Which of 10 crystals of space group Imm2 that contain oxygen has a volume per atom of 8.6 Å³, within 0.2 Å³? You calculate the volume per atom for one candidate at a time with rigid-ion Morse in LAMMPS.

Here is the known mean atomic mass of each candidate.

| candidate | mean atomic mass (u) |
|---|---|
| SrCaTi2O6 | 31.9 |
| Mg2Zn2SiSnO8 | 32.4 |
| SrCaSn2O6 | 46.1 |
| MgZn3O4 | 35.6 |
| ZnSiO3 | 28.3 |
| Zn2CoO3 | 39.6 |
| Si3GeO8 | 23.7 |
| ZrSi2GeO8 | 29.0 |
| TiGeO4 | 30.7 |
| TiZn2Ni2SiO8 | 32.3 |

For crystals of space group Imm2 that contain oxygen, previous calculations show that mean atomic mass and volume per atom mostly rise together. A higher mean atomic mass thus points to a larger volume per atom, and we choose accordingly.

The search begins with Mg2Zn2SiSnO8. The calculation yields a volume per atom of 10.6 Å³. Since the value exceeds the target, ZnSiO3 comes next, with a lower mean atomic mass of 28.3 u. It gives 9.1 Å³. To bring the value down, you take Si3GeO8, with a lower mean atomic mass (23.7 u), and obtain 8.6 Å³. The value is close enough to 8.6 Å³, so this crystal is the answer.